At which share of Ir replaced by Fe does the Young's modulus of Ni4Ir5 (I4/mmm) reach 247.5 GPa, within 6.0 GPa? We answer this with calculations using MACE-MPA-0 in MACE. The runs are limited to 40, 60, 80 and 100 %.

We start at 40 %. The result is 277.8 GPa. The first run used the setting at one end of the range, and its result was too high. Only settings on one side of it are left. The next run uses 80 %. It gives 199.1 GPa. A linear estimate from the last two runs points to about 55 %. We take the nearest setting, 60 %. The result is 246.1 GPa. This value is close enough to the target. No further runs are needed.